Which biaxial strain in the (0001) plane gives Sn4SeS7 (P3m1) a density of 4.605 g/cm³, to within 0.008 g/cm³? Runs with PBE+D3(BJ) in VASP settle the question. For this task, you pick your runs from -1.2, 0, +1.2 and +2.4 % and from nothing else.

You start at 0 % and obtain 4.705 g/cm³.
So far the result is too high. We know that stretching a crystal usually lowers its density. This tells us which side to search, and the next run uses +1.2 %, which gives 4.648 g/cm³.
The last two runs, joined by a straight line, suggest about +2.1 %. The closest available choice is +2.4 %, and it yields 4.600 g/cm³.
With this result the search is complete.